Screening films with (010) faces by minimum direct gap

We have 12 films with (010) faces. We want one whose minimum direct gap is 1.886 eV, give or take 0.100 eV. Candidates are calculated one by one with r2SCAN in the unnamed code. Earlier calculations give the mean nearest-neighbour distance of each candidate. They are listed below.

| candidate | crystal structure | film | mean nearest-neighbour distance (Å) |
|---|---|---|---|
| Al2Ga2AsP3(010) | Cm | 3.9 Å | 2.298 |
| KClO3(010) | P2_1/m | 8.4 Å | 1.732 |
| Ga10Hg5Te4Se6(010) | – | 9 Å, Te at the surface | 2.611 |
| SrS3(010) | Aea2 | 8.1 Å | 2.300 |
| ZrTi3O8(010) | Cmmm | 9.8 Å | 1.911 |
| Al2SiGeO7(010) | Cm | 7.8 Å | 1.713 |
| Li3Al2GaO6(010) | C2/m | 8.5 Å | 1.881 |
| SnSiO4(010) | Cmmm | 9.8 Å | 1.842 |
| AlGaInP3(010) | Imm2 | 7.9 Å | 2.374 |
| Mg2Cd3Te3Se2(010) | Cm | 4.5 Å | 2.604 |
| Ag2O3(010) | Fdd2 | 9.7 Å | 1.973 |
| AlGa3P2N2(010) | Cm | 7.0 Å | 1.990 |

Among films with (010) faces, a larger mean nearest-neighbour distance mostly goes with a smaller minimum direct gap. We use this to choose the next candidate. SnSiO4(010) comes first. Its minimum direct gap is 2.089 eV. The result is above the target. We move to ZrTi3O8(010), with a larger mean nearest-neighbour distance of 1.911 Å. Its result is 1.921 eV. So this crystal is the one sought. We stop here.